The electron affinity of films with (110) faces and a search for a set value

Among 14 films with (110) faces, we search for an electron affinity of 4.01 eV, with a tolerance of 0.20 eV. The electron affinity is calculated for one candidate after another, with HSE06 in VASP. Before these calculations, the structures had been relaxed with a different method, PBEsol. We already have the band gap for each candidate from earlier calculations. Here they are.

```json
[
  {"candidate": "LiH(110)", "crystal structure": "rock salt", "film": "18.3 Å", "band gap (eV)": 3.9},
  {"candidate": "KH(110)", "crystal structure": "rock salt", "film": "11.9 Å", "band gap (eV)": 3.3},
  {"candidate": "ZnCdTe2(110)", "crystal structure": "I-42d", "film": "8.9 Å", "band gap (eV)": 2.5},
  {"candidate": "Be5Sn5Sb6As4(110)", "crystal structure": "–", "film": "11 Å, As at the surface", "band gap (eV)": 0.5},
  {"candidate": "CaTe(110)", "crystal structure": "rock salt", "film": "4.5 Å", "band gap (eV)": 3.0},
  {"candidate": "InAlN2(110)", "crystal structure": "I-42d", "film": "8.3 Å", "band gap (eV)": 2.0},
  {"candidate": "Cu5I2Cl3(110)", "crystal structure": "–", "film": "9 Å, I at the surface", "band gap (eV)": 2.0},
  {"candidate": "CdO(110)", "crystal structure": "zinc blende", "film": "7.2 Å", "band gap (eV)": 1.8},
  {"candidate": "InTe(110)", "crystal structure": "C2/m", "film": "16.6 Å", "band gap (eV)": 0.5},
  {"candidate": "Al2AsP(110)", "crystal structure": "–", "film": "8 Å, P at the surface", "band gap (eV)": 1.9},
  {"candidate": "Lu2Si2O7(110)", "crystal structure": "C2/m", "film": "10.6 Å", "band gap (eV)": 5.8},
  {"candidate": "SiGe(110)", "crystal structure": "zinc blende", "film": "7.9 Å, H-capped", "band gap (eV)": 1.9},
  {"candidate": "ScPdSb(110)", "crystal structure": "half-Heusler", "film": "4.4 Å", "band gap (eV)": 0.9},
  {"candidate": "LiAlH4(110)", "crystal structure": "P-43m", "film": "8.5 Å", "band gap (eV)": 4.9}
]
```

For films with (110) faces, earlier results show that the band gap and the electron affinity mostly move in opposite ways. So a larger band gap points to a smaller electron affinity. I chose candidates with this in mind. We start with InTe(110). The result is 4.90 eV. That value is too high. We move to a larger band gap and take CdO(110), whose band gap is 1.8 eV. The result is 4.85 eV. This is too high. So we pick a crystal with a larger band gap: CaTe(110), with 3.0 eV. It gives 2.26 eV. The result is below the target. The next candidate should have a smaller band gap. We choose Al2AsP(110), at 1.9 eV. It gives 4.09 eV. This is within the tolerance of the target. So this is the crystal we were looking for.